Calculations with PBEsol in Quantum ESPRESSO 7.5 are used to find the pressure at which the minimum direct gap of HfSnO4 (R-3m) matches 2.85 eV, with a tolerance of 0.01 eV. Runs were possible at 0, 5, 10, 15 and 20 GPa only, and the discussion below is confined to these settings.

The search begins at 0 GPa, where the result is 2.79 eV. With the initial run placed at the end of the range and its result lying below the target, every remaining candidate setting lies on a single side. Of these, 5 GPa is taken next, and it gives 2.85 eV. The result agrees with the target of 2.85 eV to within the tolerance, so no further runs are required.